### Volume per atom of GeSnSeS3 (P3m1) as a function of biaxial strain in the (0001) plane

Target for GeSnSeS3 (P3m1): volume per atom of 21.57 Å³, tolerance 0.07 Å³. The setting varied is biaxial strain in the (0001) plane. Calculations use PET-MAD-S 1.6+D3(BJ) in UPET. The available settings are -4.5, -3, -1.5 and 0 %, and no others can be run.

The starting run, at 0 %, yields 22.01 Å³. Current result: too high. Because stretching a crystal usually gives it more volume, −3 % is the setting to try next. The run gives 21.18 Å³. A straight line through the last two runs reaches the target near −1.6 %. Nearest available setting −1.5 % gives 21.57 Å³. That meets the target of 21.57 Å³ within tolerance. Search closed after three runs.